At what biaxial strain in the (001) plane is the minimum direct gap of Li2AgSb (Cmcm) equal to 0.67 eV, within 0.01 eV? HSE06@PBE calculations in GPAW 26.7.0 give the answer. Before these calculations, each structure was relaxed with PBE. The search is limited to 0, +0.8, +1.6 and +2.4 %, as runs at other settings are not possible.

A run at +2.4 % yields 0.70 eV.

Starting at the extreme setting left a value that is too high. Every remaining setting lies on one side. The next run uses +1.6 % and gives 0.66 eV.

This is within the tolerance of the target, so the search ends.